The aim is to find, among 13 crystals of space group I-4, a crystal whose elastic constant C33 comes to 356 GPa within 10 GPa. The elastic constant C33 of one candidate at a time is calculated with PBEsol in GPAW. Earlier calculations give the volume per atom of each candidate, and these values are listed in the following table.

```
candidate	volume per atom (Å³)
HfSnTe4	35.86
Si4Ge5Sn	22.62
Hf2SiGeO8	10.04
In4SeC2S	20.97
YTaGe2O8	10.55
GaCuHg2Se4	25.10
ZnGaInSe4	24.88
CaGa2Se4	25.55
GaAuHg2Te4	31.96
AlIn4SbP4	25.66
ZrSnS4	27.59
Be2SiGeP4	16.98
LiZnPTe4	30.12
```

Since earlier results for crystals of space group I-4 show that those with a larger volume per atom mostly have a lower elastic constant C33, the volume per atom served as a guide in choosing the next candidate.

The first candidate is In4SeC2S, which gives 110 GPa.

Since the value lies below the target, the search moves to a smaller volume per atom and takes YTaGe2O8 (10.55 Å³), which yields 298 GPa.

That result is too low, so the next candidate is a crystal with a smaller volume per atom: Hf2SiGeO8, whose volume per atom is 10.04 Å³. It gives 359 GPa.

That result matches the target of 356 GPa, so this crystal is the one that was sought.